**Screening crystals that contain silicon for a given cohesive energy**

The aim is to find, among 8 crystals that contain silicon, one whose cohesive energy equals 2.359 eV/atom within 0.030 eV/atom. Candidates are calculated one at a time with Hartree-Fock, using VASP. Structural relaxation had been carried out with r2SCAN+D3(BJ) before the present calculations.

Below, each candidate is listed with its known mean atomic mass.

\begin{tabular}{lrr}
\hline
candidate & structure & mean atomic mass (u) \\
\hline
SiSe2 & CdI2 type & 62.01 \\
SiS2 & CdI2 type & 30.74 \\
SiSeS & P2/m & 46.37 \\
SiS2 & Ibam & 30.74 \\
SiTeS & Ima2 & 62.58 \\
Si2TeS3 & Cm & 46.66 \\
SiO2 & CdI2 type & 20.03 \\
SiS2 & P4\_2/nmc & 30.74 \\
\hline
\end{tabular}

The choice of candidates follows a trend from earlier results for crystals that contain silicon: a higher mean atomic mass mostly comes with a lower cohesive energy.

The first candidate is SiO2, with a calculated cohesive energy of 4.011 eV/atom. Since the result exceeds the target, the next candidate has a higher mean atomic mass. This is SiSe2 (62.01 u), which gives 1.646 eV/atom. From the last two results, a linear estimate suggests a mean atomic mass of about 49.35 u. Among the remaining crystals, Si2TeS3 (46.66 u) is closest, and its value is 2.354 eV/atom. This crystal is therefore the one sought, found after three runs.